### Matching a set band gap among films that contain magnesium

Among 9 films that contain magnesium, the search looks for a band gap of 1.794 eV, within 0.090 eV. Each candidate is calculated in turn with PBEsol in VASP 6.6.1. Candidates and their mean nearest-neighbour distance, known from earlier calculations:

| candidate | crystal structure | film | mean nearest-neighbour distance (Å) |
|---|---|---|---|
| MgO(10-10) | – | 14 Å, Mg at the surface | 1.9424 |
| Mg3Bi(111) | Cu3Au type | 7.9 Å | 3.1769 |
| Mg2ScAg3(110) | – | 7 Å, Mg at the surface | 2.8194 |
| LiMgSn(110) | half-Heusler | 11.2 Å | 2.7990 |
| Mg2Si2SeO5(100) | – | 12 Å, Se at the surface | 1.7651 |
| NaMgSb(101) | P4/nmm | 11.8 Å | 2.9354 |
| MgO2(11-20) | R-3m | 6.3 Å | 1.6515 |
| MgSe(001) | rock salt | 8.2 Å | 2.6673 |
| Mg6Sc5In9(111) | – | 13 Å, Mg at the surface | 3.0567 |

Guide for films that contain magnesium, from earlier results: a larger mean nearest-neighbour distance mostly comes with a smaller band gap. For LiMgSn(110), the first candidate, the result is 0.000 eV. That is too low, so a crystal with a smaller mean nearest-neighbour distance is next: MgO(10-10), at 1.9424 Å. It gives 2.879 eV. Above the target. A larger mean nearest-neighbour distance is tried with MgSe(001) (2.6673 Å), which gives 1.841 eV. MgSe(001) meets the target with 1.841 eV, after three runs.